# Density of ZnGa4CdO8 (F-43m) as a function of biaxial strain in the (001) plane

At which biaxial strain in the (001) plane does ZnGa4CdO8 (F-43m) attain a density of 6.13 g/cm³, within a tolerance of 0.01 g/cm³? Calculations with SevenNet-l3i5 in SevenNet are used to answer this. Calculations are available only at the following settings: -4.5, -3, -1.5 and 0 %.

The search begins at 0 %, where the result is 6.08 g/cm³.

At this stage the result is too low. It is known that stretching a crystal usually lowers its density. The search therefore moves to -1.5 %, where the calculated value is 6.14 g/cm³.

This value agrees with the target of 6.13 g/cm³ within the tolerance, so no further run is required.

From the runs on either side, the setting that gives exactly 6.13 g/cm³ is estimated by interpolation to be about -1.25 %.